I looked for an effective electron mass of 0.34 mₑ, within 0.02 mₑ, among 9 crystals of three elements. Each candidate was calculated in turn, using OFR2 in VASP.

The table lists the minimum direct gap of every candidate. These values come from earlier calculations.

| candidate | structure | minimum direct gap (eV) |
|---|---|---|
| CsNa2Sb | Heusler | 1.254 |
| Sr2CaO3 | P-3m1 | 3.566 |
| CsNa2As | Heusler | 1.027 |
| ScAgS2 | P3m1 | 2.047 |
| TiAlAu | half-Heusler | 0.936 |
| CsNa2Bi | Heusler | 0.444 |
| CdSiP2 | I-42d | 1.419 |
| Sr2CaSe3 | P-3m1 | 2.962 |
| CsNa2P | Heusler | 1.309 |

Earlier results for crystals of three elements show that those with a larger minimum direct gap mostly have a larger effective electron mass. I used that to pick the next candidate.

First up was CsNa2Sb. The result was 0.30 mₑ.

That is too low, so I picked a crystal with a larger minimum direct gap: CsNa2P, at 1.309 eV. It gave 0.34 mₑ.

That matches 0.34 mₑ within the tolerance. This is the one. It took two runs.